Calculations with rev-vdW-DF2 (Quantum ESPRESSO 7.5) were used to establish which pressure brings the mean nearest-neighbour distance of InB7N8 (Cmm2) to 1.492 Å, with a tolerance of 0.001 Å. Only the settings 0, 2, 4 and 8 GPa were accessible in the calculations.

The first run, at 0 GPa, gives 1.497 Å. The value obtained so far is too high. Since pressure usually brings the atoms closer together, the next run uses 2 GPa, which gives 1.494 Å.

The linear estimate based on the last two runs is about 3.3 GPa. Running at the nearest available setting, 4 GPa, yields 1.491 Å. With this value inside the tolerance, the search is complete.

For reference, the runs discussed above are summarized below in chronological order.

| pressure (GPa) | mean nearest-neighbour distance (Å) |
|---|---|
| 0 | 1.497 |
| 2 | 1.494 |
| 4 | 1.491 |